The target is a lattice parameter a of 3.8818 Å for ZnHgS2 (P3m1), with a tolerance of 0.0030 Å. Runs with PBEsol in VASP are made at different values of the pressure until it is met. Runs can be carried out at 0, 1, 2 and 3 GPa, and at no other setting.

A first run at 1 GPa gives 3.9253 Å.
Because pressure usually shortens the lattice parameters, the search can respond to a value that is too high in a definite way. It continues with 3 GPa. That run gives 3.8832 Å.
With this value the target is reached within the tolerance. The search is complete.